I looked for the share of Se replaced by S at which PbSe (single layer) has a mean nearest-neighbour distance of 2.753 Å, allowing 0.007 Å either way, using PBE in GPAW. Please keep in mind that the runs are restricted to 0, 25, 50, 75 and 100 %.

The starting point was 100 %, where the result was 2.687 Å.

50 % was tried next, because the first run, made at the end of the range of settings, gave a value that was too low and left candidates on one side only. It gave 2.756 Å.

With this result the target is met within the tolerance, after two runs.